We seek, among 12 crystals that contain selenium, a crystal with a band gap of 0.720 eV to within 0.100 eV. Each candidate is calculated in turn with G0W0@PBEsol, using VASP. The crystal structures used here had been relaxed beforehand with PBEsol.

The candidates are listed below together with their mean atomic mass, which is known already.

```
candidate      structure  mean atomic mass (u)
Zn2CdTe2Se          P3m1                    96
Zn2TeSe             P3m1                    84
Zn3CdSe3S            R3m                    72
ZrHfSe4            P-4m2                    98
SrMgSe2           P4/mmm                    67
Rb2Se       antifluorite                    83
SiSe2             P3_121                    62
YTlSe2              R-3m                   113
K2Se        antifluorite                    52
GaTlTeSe            Fmmm                   120
VCu3Se2S2           Cmm2                    58
Mg4TeSe2S          I-42m                    52
```

Earlier results for crystals that contain selenium show that those with a higher mean atomic mass mostly have a smaller band gap. This guides the choice among the candidates.

A first calculation, for Zn3CdSe3S, gives 1.976 eV.

Since the result exceeds the target, we turn to a higher mean atomic mass and take Zn2CdTe2Se, with 96 u, which gives 0.790 eV.

With this value inside the tolerance, the crystal in question has been found.